# Search over pressure for a set density in ScAg4 (I4/m)

This entry looks for the pressure at which ScAg4 (I4/m) has a density of 9.357 g/cm³, within 0.030 g/cm³. The runs use PET-OMat-S in UPET. The settings that can be computed are 0, 2, 4, 6 and 8 GPa.

The first calculation is done at 0 GPa. It gives 8.686 g/cm³.

The value so far is too low. It is known that pressure raises the density. The next setting is therefore 2 GPa. It gives 8.857 g/cm³.

The next setting comes from a straight line through the last two runs, which gives about 7.8 GPa. The nearest available choice is 8 GPa. The run there gives 9.358 g/cm³.

This lies close enough to the target of 9.357 g/cm³. The search stops after three runs.